Which of 11 crystals of space group Fd-3m has a shear modulus of 21.59 GPa, within 4.00 GPa? We calculate the shear modulus with PBEsol in the unnamed plane-wave code, one candidate at a time. We already know the formation energy of each candidate from earlier calculations:

```
candidate  formation energy (eV/atom)
La2Mn2O7                       −2.547
Sr2NF                          −1.924
LiInTe2                        −0.514
Mn2Sb2O7                       −1.458
Fe3O4                          −1.185
Ti2Sb2O7                       −2.186
Y2Mn2O7                        −2.696
Sn2As2O7                       −1.171
Ga3Te4                         −0.154
ScTaC2                         −0.766
Ti2C                           −0.725
```

We can lean on earlier results for crystals of space group Fd-3m. In those, crystals with a higher formation energy mostly had a lower shear modulus. The choice follows this trend.

The first candidate is Ti2Sb2O7. Its shear modulus comes out as 77.92 GPa.

The result is too high. We move to a higher formation energy and take Sn2As2O7 (−1.171 eV/atom). It gives 75.75 GPa.

This is too high, so we go to a crystal with a higher formation energy. That is Ga3Te4, with −0.154 eV/atom. Its result is 10.65 GPa.

A linear estimate through the last two points gives a formation energy of about −0.325 eV/atom. Among the remaining crystals, LiInTe2 is nearest (−0.514 eV/atom). We get 20.96 GPa.

It meets the target within the tolerance. We have found our crystal.